Among 11 crystals of two elements, we seek a mean nearest-neighbour distance of 2.511 Å, within 0.040 Å. Each trial is one MACE-MPA-0 calculation in MACE 0.3.16.

Known beforehand is the mean atomic mass of every candidate:

| candidate | structure | mean atomic mass (u) |
|---|---|---|
| Ge3C | R3m | 57.5 |
| InSn | P4/mmm | 116.8 |
| FeCu | I4_1/amd | 59.7 |
| Ge5Sn | P-62m | 80.3 |
| BN | NiAs type | 12.4 |
| CoCu | Pmm2 | 61.2 |
| GeO2 | Fddd | 34.9 |
| NbAl | P4/mmm | 59.9 |
| MnFe3 | Fm-3m | 55.6 |
| AlCo3 | Fm-3m | 50.9 |
| HfSe2 | P4_2/nmc | 112.1 |

For crystals of two elements, earlier results show that those with a higher mean atomic mass mostly have a larger mean nearest-neighbour distance, so the choice follows mean atomic mass.

First, Ge3C. Its mean nearest-neighbour distance comes out as 2.113 Å. This is too low, so a crystal with a higher mean atomic mass comes next: Ge5Sn, with a mean atomic mass of 80.3 u. It gives 2.512 Å. This is the crystal sought, found after two runs.